# Dependence of the strain normal to the plane of HfSnTe2Se2 (Pm) on biaxial strain in the (100) plane

A search was made for the biaxial strain in the (100) plane that brought the strain normal to the plane of HfSnTe2Se2 (Pm) to -2.836 %, within 0.200 %, using calculations with r2SCAN+D3(BJ) in VASP. No settings other than -2.4, -1.2, +1.2 and +2.4 % could be used for the runs.

The search began at -1.2 %, where the result was 0.818 %. The current value was too high, and because a crystal that is stretched in a plane usually gets thinner across it, the search turned to the side this implied. At +2.4 % the result was -2.722 %. The value was within the tolerance, so the search concluded after two runs.